### Matching a wanted effective electron mass within crystals of space group I-42m

We search 11 crystals of space group I-42m for an effective electron mass of 2.166 mₑ, within 0.080 mₑ, calculating one candidate at a time with LDA in GPAW 26.7.0. Before these calculations, the crystal structures had been relaxed with PBEsol.

The table lists the minimum direct gap of every candidate, taken from earlier calculations.

| candidate | minimum direct gap (eV) |
|---|---|
| AlCd2AgTe4 | 0.726 |
| Li3NbO8 | 2.355 |
| ZrHf3O8 | 4.323 |
| AlCd2CuTe4 | 0.686 |
| Rb2KNbO8 | 2.932 |
| B4Sb2AsP | 0.817 |
| HfCu2HgS4 | 0.796 |
| Na3NbO8 | 2.701 |
| LiAlCd2Te4 | 1.427 |
| NaTi2BiO6 | 2.156 |
| B4AsP3 | 1.526 |

Among crystals of space group I-42m, a larger minimum direct gap has mostly gone with a larger effective electron mass in earlier results, and the search uses this.

First comes B4AsP3, whose effective electron mass is 0.335 mₑ.

The result is below the target. We turn to Rb2KNbO8, whose minimum direct gap is larger at 2.932 eV, and obtain 2.121 mₑ.

The search ends with Rb2KNbO8: its value of 2.121 mₑ meets the target.